# Finding the pressure at which Ga4PN3 (P-43m) reaches a target mean nearest-neighbour distance

I looked for the pressure that brings the mean nearest-neighbour distance of Ga4PN3 (P-43m) to 2.0555 Å, within 0.0030 Å, using PBE in VASP and trying one setting after another. The settings open to us are 0, 5, 10 and 15 GPa, and no other values can be run.

I started at 15 GPa and got 1.9938 Å.

The value so far was too low, and since pressure usually brings the atoms closer together, the next setting had to lie on the side that corrects this. I chose 5 GPa, which gave 2.0329 Å.

Drawing a straight line through the last two results puts the target at roughly −0.8 GPa. The closest setting I could use was 0 GPa, and there the result was 2.0570 Å.

Since this lies within the tolerance, the search was complete after three runs.